This search asks at which strain along [010] under uniaxial stress Si3GeO8 (C2) reaches a uniaxial stress of −0.6 GPa, within 0.1 GPa. LAMMPS with rigid-ion Morse supplies the values. Only the settings -1.6, -0.8, +0.8 and +1.6 % are available for a run, and the search stays within them.

The first run, at −0.8 %, gives −0.3 GPa.

So far the value is too high. We know that more stretching needs more tensile stress. This points to −1.6 % as the next setting, and it yields −0.6 GPa.

That is close enough to the target of −0.6 GPa, and the search ends here.